# Tuning the band gap of ScInN2 (P4/mmm) by pressure

Which pressure gives ScInN2 (P4/mmm) a band gap of 1.217 eV, within 0.010 eV? Runs with G0W0@LDA in ABINIT settle it. The structures used here are PBE relaxations. Calculations can be done at 0, 1.5, 3 and 4.5 GPa and at no other setting.

The search starts at 0 GPa, with a result of 1.042 eV. Starting at the extreme setting left a value that is too low. Every remaining setting lies on one side. The next run uses 3 GPa and gives 1.187 eV. The step helped but not enough. Going further, to 4.5 GPa, gives 1.256 eV. Neither neighbour is within the tolerance: 3 GPa and 4.5 GPa bracket 1.217 eV but both miss. Closest: 3 GPa, at 1.187 eV. A straight line between the two gives roughly 3.7 GPa.

All runs described above are collected here in the order of execution.

| pressure (GPa) | band gap (eV) |
|---|---|
| 0 | 1.042 |
| 3 | 1.187 |
| 4.5 | 1.256 |